**Selection from crystals of space group P-4m2 by minimum optical phonon frequency**

The search covers 11 crystals of space group P-4m2, with the aim of finding a minimum optical phonon frequency of 81.24 cm⁻¹ (tolerance 7.00 cm⁻¹). Candidates were calculated one after another with r2SCAN in VASP. Values of the mean nearest-neighbour distance from earlier calculations are collected below for all candidates.

```
candidate    mean nearest-neighbour distance (Å)
Cd2TeS                                     2.647
InBAs2                                     2.284
MoSiC2                                     1.940
GaBSb2                                     2.420
AlInSbAs                                   2.609
TiSiC2                                     1.942
Ge3Pb                                      2.560
In3AuSb2Te2                                2.795
AlInSbP                                    2.550
Cd2TeSe                                    2.719
AlInSbN                                    2.240
```

Within crystals of space group P-4m2, earlier results link a larger mean nearest-neighbour distance to a lower minimum optical phonon frequency in most cases. The candidates were chosen on this basis. The calculation for TiSiC2, taken first, yields 272.02 cm⁻¹. To lower the result, a candidate with a larger mean nearest-neighbour distance was selected: AlInSbAs, with 2.609 Å. It gives 46.76 cm⁻¹. Connecting the last two results by a straight line gives a mean nearest-neighbour distance of about 2.507 Å for the target. The next candidate, AlInSbP (2.550 Å), gives 49.72 cm⁻¹. Too low. Moving to a smaller mean nearest-neighbour distance, the next candidate is GaBSb2 (2.420 Å), which yields 78.45 cm⁻¹. This crystal is the one sought, and the search ends after four runs.